The biaxial strain in the (001) plane at which the in-plane stress of In2Au (antifluorite) attains -0.5 GPa, to within 0.1 GPa, is to be determined. For this purpose, calculations are carried out with PBEsol using VASP. The settings open to calculation are restricted to -1, -0.5, +0.5 and +1 %.

At +1 %, the first run yields 0.9 GPa.

Because the current result is too high and more stretching needs more tensile stress, the search proceeds to -0.5 %. The value found there is -0.5 GPa. The deviation from the target of -0.5 GPa is within the tolerance, so the search stops here, after two runs in all.